Finding the right strain along [100] under uniaxial stress for a chosen volume per atom in PtIrSi2 (Pmn2_1)

Calculations with PBE, run in the unnamed plane-wave code, are used here to find the strain along [100] under uniaxial stress that brings the volume per atom of PtIrSi2 (Pmn2_1) to 14.911 Å³ within 0.005 Å³. Not every setting is open to calculation. Runs can be carried out at -0.5, 0, +0.5 and +1 % only.

The search opens at 0 %, with a result of 14.877 Å³. It is well established that stretching a crystal usually gives it more volume. Given that the current value is too low, +1 % is the natural next choice, and it yields 14.940 Å³. A linear estimate puts the target at about +0.54 %. With +0.5 % as the closest available setting, the calculation returns 14.908 Å³. Close enough: the search is complete.

For reference, the following table collects each run from the account above, in the order it was done.

| strain (%) | volume per atom (Å³) |
|---|---|
| 0 | 14.877 |
| 1 | 14.940 |
| 0.5 | 14.908 |